**Tuning the volume per atom of Cu2BiSb (P-6m2) by biaxial strain in the (0001) plane**

The question here concerns Cu2BiSb (P-6m2): for what biaxial strain in the (0001) plane is its volume per atom equal to 20.70 Å³, within 0.04 Å³? I address it with PBE, as implemented in Quantum ESPRESSO 7.5. Calculations are available only at the following settings: -3, -2, -1 and 0 %.

A first calculation at 0 % yields 20.77 Å³.

The search has so far produced a value that is too high. As stretching a crystal usually gives it more volume, the setting to try next is -1 %. Its result is 20.59 Å³.

Since the results for -1 % and 0 % enclose the target of 20.70 Å³ and no setting lies between these two, the search cannot go further, although neither result is within the tolerance. A linear estimate puts the target at about -0.4 %. The best available setting is 0 %, with 20.77 Å³.